To find the biaxial strain in the (111) plane that brings the Debye temperature of SrTe (rock salt) to 202.19 K (tolerance 0.40 K), we ran a series of PBEsol calculations in Quantum ESPRESSO. Within this study, runs can be made at 0, +1.2, +2.4 and +3.6 % and at no other setting.

Starting from 0 %, we obtain 210.30 K. +1.2 % was tried next, because the first run, made at the end of the range of settings, gave a value that was too high and left candidates on one side only. It gave 207.70 K.

Linear estimation from the last two results places the target near +3.7 %, so we ran +3.6 %, which yields 201.95 K. No further settings were tried, as this value falls within the tolerance. The search thus required three runs.